At what strain along [1-100] under uniaxial stress does the volume per atom of MgZn4SeS4 (R3m) reach 20.97 Å³, to within 0.01 Å³? We answer this with calculations using PBEsol in SIESTA 5.4.2. Calculations can only be run at the following settings: -0.75, 0, +0.75 and +1.5 %.

The first run, at +0.75 %, gives 21.09 Å³.

The current value is too high, and stretching a crystal usually gives it more volume. This points towards -0.75 %, where the result is 20.97 Å³.

That is within the tolerance, so the search finishes after two runs.